Ni2Pt2Si3Ge (Pm): the biaxial strain in the (100) plane that gives a chosen strain normal to the plane

The strain normal to the plane of Ni2Pt2Si3Ge (Pm) should reach -1.548 % within 0.200 %. The biaxial strain in the (100) plane is varied to find the point. Method: PBEsol, program: CP2K. The choice is limited to -1.6, -0.8, +0.8 and +1.6 %. Runs at other settings are not possible.

At -0.8 %, the first calculation gives 0.768 %.

The value so far is too high. It is known that a crystal that is stretched in a plane usually gets thinner across it. So the next setting is +0.8 %. It gives -0.769 %.

Drawing a straight line through the two latest runs points to about +1.61 %. So the next run is at +1.6 %, which gives -1.614 %.

The value is within the tolerance. The target was -1.548 %. Runs made: three runs.